### Screening of point defects in crystals that contain oxygen for a target change in volume per atom

To identify which of 11 point defects in crystals that contain oxygen reaches a change in volume per atom of −2.6 % within 0.3 %, the change in volume per atom is calculated candidate by candidate with r2SCAN+rVV10 as implemented in the unnamed code.

Values of the distance to the site's neighbours are available from earlier calculations for all candidates and are collected in the table below.

```
candidate,crystal structure,defect,mean distance to neighbours (Å)
LuYGa2O6,Imm2,8.33% Cl,2.482
Cd2SnO4,Pbam,"Al-doped, cell of 28 atoms",1.952
K3TaO8,I-42m,"Cs-doped, cell of 24 atoms",2.865
WO3,P4/nmm,"As-doped, cell of 32 atoms",1.778
LiNbO3,R3c,"H-doped, cell of 70 atoms",2.326
Al2O3,R-3c,"Ni-doped, cell of 70 atoms",1.978
AlGaIn2O6,R3,"Sn-doped, cell of 40 atoms",2.066
CoH2O2,C2/m,"Ag-doped, cell of 30 atoms",2.416
InGaZnO4,R3m,"Mn-doped, cell of 49 atoms",2.066
InCuO2,P6_3/mmc,"25% Sn, −3.6% biaxial strain in the (0001) plane",2.194
GeNi2O4,spinel,"P-doped, cell of 56 atoms",2.133
```

The choice of candidates was guided by earlier results for point defects in crystals that contain oxygen, according to which those with a larger distance to the site's neighbours mostly show a larger change in volume per atom. Calculation of Cs-doped K3TaO8 as the first candidate yields 4.5 %. This result is too high, so a crystal with a smaller distance to the site's neighbours is taken next: H-doped LiNbO3, with a distance to the site's neighbours of 2.326 Å. It gives 0.1 %. A linear estimate from the two most recent results suggests a distance to the site's neighbours of roughly 1.995 Å. The closest candidate left is Ni-doped Al2O3, at 1.978 Å, which yields 0.4 %. Against the expected trend, Ni-doped Al2O3 gives a value further from the target. Evidently the distance to the site's neighbours is not the sole factor, and further candidates are examined. To lower the result, a crystal with a smaller distance to the site's neighbours is selected: As-doped WO3 (1.778 Å). Its calculation yields −2.4 %. This crystal is therefore the one that was sought, and the search was concluded after four runs.